### Matching a target Debye temperature within crystals that contain oxygen

Using MACE-MPA-0 in MACE 0.3.16, we calculate the Debye temperature of 10 crystals that contain oxygen one by one until one reaches 231 K within 20 K.

Previous calculations supply the volume per atom for each candidate, listed here.

```
candidate	structure	volume per atom (Å³)
LaTiAlPbO6	P4/nmm	11.90
ThSiO4	I4_1/amd	13.78
Na3Cu5O4	Cm	14.38
CeGd2O3	I-4m2	19.52
BaSrTi2O6	Fm-3m	12.70
NaSbO3	cubic perovskite	12.47
YTaGe2O8	I-4m2	12.30
CaTi2PbO6	Pmm2	13.80
TiCd2SnO6	R3	12.91
Sr3HfTi2O9	P-3m1	12.89
```

The choice follows a trend in earlier results for crystals that contain oxygen: a larger volume per atom usually comes with a lower Debye temperature. For LaTiAlPbO6, the first candidate, we obtain a Debye temperature of 542 K. The result exceeds the target. We therefore pick Na3Cu5O4, whose volume per atom is larger at 14.38 Å³, and obtain 234 K. With this result the search finds its crystal and stops after two runs.